### Adjusting biaxial strain in the (0001) plane to reach a target in-plane stress in Li2TaNbS6 (R3)

At which biaxial strain in the (0001) plane does the in-plane stress of Li2TaNbS6 (R3) reach -1.9 GPa, within 0.2 GPa? We answer this with calculations using PBE in SIESTA. For this question, the set of allowed settings is fixed: -2, -1, +1 and +2 %.

Starting at +1 %, the calculation gives 0.9 GPa. At this point the result is too high. It is known that more stretching needs more tensile stress. Applying this, the next setting is -1 %, and the run gives -0.9 GPa. A linear estimate from the last two runs puts the target near -2.1 %. We use the closest available setting, -2 %. It gives -1.9 GPa. This is within the tolerance, so the search ends.